The aim of this part of the work was to locate the pressure for which the maximum zone-centre phonon frequency without LO shift of NbRu (P4/mmm) equals 148.2 cm⁻¹ within a tolerance of 1.0 cm⁻¹. The calculations were carried out with PBE in CP2K. Since runs are possible only at 0, 3, 6 and 12 GPa, the answer is restricted to these values.

We began at 0 GPa, where the calculation yields 144.5 cm⁻¹.

The opening run used an extreme setting and fell short of the target. This left settings on only one side to test, so 3 GPa was tried next and yielded 150.8 cm⁻¹.

The target of 148.2 cm⁻¹ falls between the results obtained at 0 GPa and 3 GPa, which are neighbours among the available settings. Neither result is within the tolerance, however, and the search therefore found no setting. The closest is 3 GPa, which gave 150.8 cm⁻¹, while linear interpolation puts the crossing at about 1.8 GPa.